The search concerns 9 crystals of three elements, of which one with a minimum direct gap of 0.893 eV (within 0.100 eV) is wanted. Each minimum direct gap is calculated separately with RPBE in VASP 6.6.1. All calculations were performed on structures relaxed with PBEsol. The table below gives the mean atomic mass, which is known beforehand for each candidate.

| candidate | mean atomic mass (u) |
|---|---|
| TiGe2O6 (C2) | 32 |
| Mg5Zn3O8 (R3m) | 28 |
| CuAgBr2 (R3m) | 83 |
| SiSnSe4 (C2) | 77 |
| Si2Sb2O7 (Fd-3m) | 37 |
| MgGeO3 (C2/c) | 29 |
| NbGaO4 (C2/m) | 38 |
| MgSiN2 (R-3m) | 20 |
| TaNbO5 (I4mm) | 51 |

For crystals of three elements, a higher mean atomic mass has mostly been found together with a smaller minimum direct gap. The next candidate is chosen on this basis.

1. A minimum direct gap of 2.931 eV is obtained for the first candidate, MgGeO3.
2. Since the target has been exceeded, TaNbO5 is chosen for its higher mean atomic mass of 51 u, and it gives 1.363 eV.
3. This is too high, so a crystal with a higher mean atomic mass is taken next: SiSnSe4, with 77 u. It gives 1.111 eV.
4. The value lies above the target. The next candidate, CuAgBr2, has a higher mean atomic mass (83 u) and yields 0.597 eV.

The search ends without a match. The mean atomic mass of the wanted crystal is placed between 77 u and 83 u by the results so far and by the rule that guided the search. None of the candidates not yet tried lies in that range. Closest was SiSnSe4, at 1.111 eV.